Selecting from crystals that contain silicon by estimated Vickers hardness

Question: which of 15 crystals that contain silicon has an estimated Vickers hardness of 7.6 GPa, within 0.2 GPa? The estimated Vickers hardness is calculated one candidate at a time with LDA in CP2K.

From earlier calculations, the bulk modulus of each candidate is known:

```
candidate  structure  bulk modulus (GPa)
Si5Ge3          Amm2                80.5
Si7Sn          P-43m                87.6
Si3Sn           R-3m                79.3
Si3N4          Fd-3m               312.6
Si6GeSn           Cm                85.6
Si3Ge5Sn2       Imm2                72.2
Si3Sn5         P-43m                59.8
Si7C           P-43m               114.4
Si7Ge          P-43m                94.1
Si7Sn           Pmm2                87.9
Si4GeSn3          P2                69.3
Si3Ge           R-3m                91.2
Si3Sn           Cmcm                79.8
SiGe        wurtzite                86.0
Si2GeC         P-4m2               130.3
```

Among crystals that contain silicon, a higher bulk modulus has mostly gone with a higher estimated Vickers hardness in earlier results. The search uses this to pick candidates.

The first candidate is Si7Sn (P-43m). Its estimated Vickers hardness comes out as 8.7 GPa.

Too high. Si3Sn (Cmcm), whose bulk modulus is 79.8 GPa, is lower in bulk modulus and gives 7.9 GPa.

To bring the value down, Si3Sn (R-3m) is chosen for its lower bulk modulus (79.3 GPa). Result: 7.6 GPa.

This crystal meets the target within the tolerance. The search stops here.